## Finding the share of Sr replaced by Ca that gives Sr2HgSn (I4/mmm) a chosen maximum zone-centre vibration frequency

Here we search for the share of Sr replaced by Ca that brings the maximum zone-centre vibration frequency of Sr2HgSn (I4/mmm) to 178 cm⁻¹, to within 3 cm⁻¹. Each trial is a calculation with PBE in VASP. Only 0, 25, 50, 75 and 100 % are available as settings for the runs, and any answer must be chosen from among them.

At 0 %, the starting point of the search, the result is 126 cm⁻¹. Since the first run sat at the edge of the available settings and its value was too low, all remaining candidates lie on one side. Of these, 50 % comes next, and it gives 158 cm⁻¹. If we draw a straight line through the two most recent results, it meets the target near 81 %. We therefore run at 75 %, the closest available setting, and get 176 cm⁻¹. That result is close enough to the target, 178 cm⁻¹, and the search ends after three runs.